**A search of bismuth-doped crystals for a chosen change in volume per atom**

Calculations with PET-OMAD-S in UPET are used, one candidate at a time, to find which of 11 bismuth-doped crystals reaches a change in volume per atom of 2.3 %, allowing 0.1 %. The following table gives, for each candidate, the distance to the site's neighbours obtained in earlier calculations.

| candidate | crystal structure | defect | mean distance to neighbours (Å) |
|---|---|---|---|
| NiPdSiGe | Pm | Bi-doped, cell of 32 atoms | 2.7629 |
| Zr2Hf2CN3 | P3m1 | Bi-doped, cell of 32 atoms | 2.4344 |
| Si5Ge3 | Cm | Bi-doped, cell of 32 atoms | 2.6629 |
| IrSn2 | fluorite | Bi-doped, cell of 24 atoms | 2.7969 |
| SiGe4C5 | Cm | Bi-doped, cell of 30 atoms | 2.2718 |
| SnPbTeS | R3m | Bi-doped, cell of 28 atoms | 2.9911 |
| Cu3AsS4 | I-42m | Bi-doped, cell of 32 atoms | 2.5789 |
| BaNbS3 | P6_3/mmc | Bi-doped, cell of 30 atoms | 2.7273 |
| Pb2SeS | R-3m | Bi-doped, +1.5% biaxial strain in the (0001) plane, cell of 28 atoms | 2.9035 |
| Si7Ge3Sn2 | P3m1 | Bi-doped, cell of 36 atoms | 2.6519 |
| CdTe | P3_121 | Bi-doped, cell of 24 atoms | 2.8296 |

The choice is guided by earlier results for bismuth-doped crystals, in which the change in volume per atom mostly falls as the distance to the site's neighbours rises.

Starting with Bi-doped Si7Ge3Sn2, the calculation gives 0.7 %. That is too low, so a crystal with a smaller distance to the site's neighbours is chosen next: Bi-doped Zr2Hf2CN3, whose distance to the site's neighbours is 2.4344 Å. It gives 2.3 %. This meets the target of 2.3 % within the tolerance, so this crystal is the match, after two runs.